**Identifying, among crystals of space group P-3m1, a crystal of given minimum direct gap**

This search looks for a crystal with a minimum direct gap of 3.5 eV, within 0.2 eV, among 12 crystals of space group P-3m1. Each candidate is calculated separately with mBJ as implemented in VASP 6.6.1. Structural relaxation preceded the calculations and was carried out with PBEsol. The table below gives the known mean atomic mass of every candidate.

```json
[
  {"candidate": "SnPb2S3", "mean atomic mass (u)": 105},
  {"candidate": "GaIn2N3", "mean atomic mass (u)": 57},
  {"candidate": "CsNaSeO4", "mean atomic mass (u)": 43},
  {"candidate": "Sr2HfSnS6", "mean atomic mass (u)": 66},
  {"candidate": "Al2GaInO6", "mean atomic mass (u)": 33},
  {"candidate": "Zr2SN2", "mean atomic mass (u)": 49},
  {"candidate": "BaMg2As2", "mean atomic mass (u)": 67},
  {"candidate": "Sr2TiSnS6", "mean atomic mass (u)": 53},
  {"candidate": "Sr3ZrTi2O9", "mean atomic mass (u)": 40},
  {"candidate": "Sr3HfTi2O9", "mean atomic mass (u)": 45},
  {"candidate": "Pb3Se2S", "mean atomic mass (u)": 135},
  {"candidate": "Mg2HgO3", "mean atomic mass (u)": 50}
]
```

The selection relies on a trend seen in earlier results for crystals of space group P-3m1: a higher mean atomic mass mostly accompanies a smaller minimum direct gap. Starting with Al2GaInO6, the calculated minimum direct gap is 4.8 eV. Since the value exceeds the target, the search moves to a higher mean atomic mass and takes GaIn2N3 (57 u). Its result is 1.7 eV. Joining the two latest results by a straight line gives a mean atomic mass of roughly 43 u for the target. Among those left, CsNaSeO4, with 43 u, lies nearest. Its result is 6.3 eV. The last two results, taken on a straight line, reach the target at a mean atomic mass of approximately 52 u. The candidate closest to this value is Sr2TiSnS6 (53 u), for which the result is 0.9 eV. A linear estimate from the last two results puts the target near a mean atomic mass of 48 u. The nearest remaining candidate is Zr2SN2 (49 u), which yields 2.3 eV. This is below the target, so a crystal with a lower mean atomic mass is taken next: Sr3HfTi2O9, with a mean atomic mass of 45 u. It gives 3.5 eV. This lies within the tolerance, which identifies this crystal as the one sought.